We seek the biaxial strain in the (001) plane at which WO3 (ReO3 type) has a strain normal to the plane of 0.120 %, to within 0.020 %, and we use PBEsol in ABINIT to find it. The calculations cover only the settings -1.5, -0.75, +0.75 and +1.5 %.

We begin at +1.5 % and obtain -0.203 %.

The value so far is too low. Since a crystal that is stretched in a plane usually gets thinner across it, the next run moves to +0.75 %, which gives -0.104 %.

A linear estimate from the last two runs places the target near -0.95 %. We run at -0.75 %, the closest available setting, and obtain 0.107 %.

This meets the target 0.120 % within the tolerance and ends the search after three runs.